Target: a lattice parameter b of 4.232 Å for Ti2MoN3 (Immm), within 0.002 Å. Setting: pressure. Method: r2SCAN in VASP. Calculations are available only at 0, 4, 8 and 12 GPa.

The first run, at 0 GPa, gives 4.266 Å.

The current result is too high. It is known that pressure usually shortens the lattice parameters. The search therefore moves to 4 GPa, which gives 4.248 Å.

Drawing a straight line through the last two results points to about 7.6 GPa. At the nearest setting, 8 GPa, the result is 4.232 Å.

The target is reached within the tolerance. In total, three runs were made.